## Dependence of the lattice parameter c of Sr2Al5Ga3 (P2) on pressure

This section determines, by PBE+D3(BJ) calculations in CP2K, the pressure for which the lattice parameter c of Sr2Al5Ga3 (P2) is 6.251 Å, within 0.006 Å. Calculations can be carried out only at the following settings: 0, 1, 2, 3 and 4 GPa.

A first calculation at 0 GPa gives a value of 6.285 Å. At this stage the result was too high. It is known that pressure usually shortens the lattice parameters. Accordingly, the search moved to 1 GPa, where the calculated value was 6.253 Å. This satisfies the tolerance. In total the search comprised two runs.